# A search over the strain along [1-100] under uniaxial stress for a target volume per atom in NbCo2 (P6_3/mmc)

For NbCo2 (P6_3/mmc), the task is to find the strain along [1-100] under uniaxial stress at which the volume per atom comes to 12.267 Å³, give or take 0.007 Å³. The runs were done with PBEsol in VASP. Since the calculations can only be done at 0, +0.8, +1.6 and +2.4 %, the question really comes down to which of these settings gets closest.

Starting at 0 %, the value is 12.178 Å³. The current result is too low, and stretching a crystal usually gives it more volume. Putting those two together, the next setting to try was +0.8 %. It gave 12.222 Å³. A linear estimate from the last two runs suggests +1.62 %. I ran the nearest available setting, +1.6 %, and got 12.265 Å³. This is close enough to the target of 12.267 Å³, and the search ends after three runs.